Finding the biaxial strain in the (0001) plane that gives YScAlN3 (P3m1) a set volume per atom

Quantum ESPRESSO calculations with PBEsol guide the search. The target is a volume per atom of 11.41 Å³ for YScAlN3 (P3m1), within 0.01 Å³. We vary the biaxial strain in the (0001) plane. The runs exist for 0, +0.5, +1 and +1.5 %, and for no other settings.

We begin with 0 %. This gives 11.24 Å³.

Here stretching a crystal usually gives it more volume. Our result is too low, so +1 % is the sensible next step. It yields 11.41 Å³.

This meets the target of 11.41 Å³. The search ends.